Which of the crystals of space group P6_3mc meets a target minimum direct gap

The aim is to find, among 8 crystals of space group P6_3mc, one with a minimum direct gap of 3.2 eV, within 0.1 eV. Candidates are calculated one by one with TASK in GPAW 26.7.0. The crystal structures were relaxed beforehand with r2SCAN. Each candidate's mean atomic mass is known in advance and listed below.

```
candidate  mean atomic mass (u)
Al2BN3                    17.80
Sc2BN3                    23.79
LiCdSb                    80.37
ZnS                       48.72
In2BN3                    47.08
LiBeSb                    45.90
LiMgSb                    51.00
LiZnSb                    64.69
```

Within crystals of space group P6_3mc, earlier results indicate that the minimum direct gap is mostly smaller where the mean atomic mass is higher. This guides which candidate comes next.

1. The first candidate is LiBeSb, with a minimum direct gap of 2.1 eV.
2. Too low, so the search moves to a lower mean atomic mass and takes Sc2BN3 (23.79 u), which yields 3.2 eV.

This crystal is the one sought, and the search ends.